Which biaxial strain in the (11-20) plane gives Ba3SrTa2O9 (P-3m1) a density of 7.250 g/cm³? The tolerance is 0.010 g/cm³. Runs with PET-MAD-S 1.6 in UPET 0.3.1 settle this. Only the settings -1.6, -0.8, 0, +0.8 and +1.6 % are available for runs.

The search starts at +1.6 %. The value there is 7.029 g/cm³. The value so far is too low. It is known that stretching a crystal usually lowers its density. The next setting is chosen on the side this points to. That setting is +0.8 %. It gives 7.105 g/cm³. A straight line through the two latest points reaches the target at roughly -0.73 %. The setting -0.8 % comes closest. The run there gives 7.254 g/cm³. This is close enough to the target. No further runs are needed.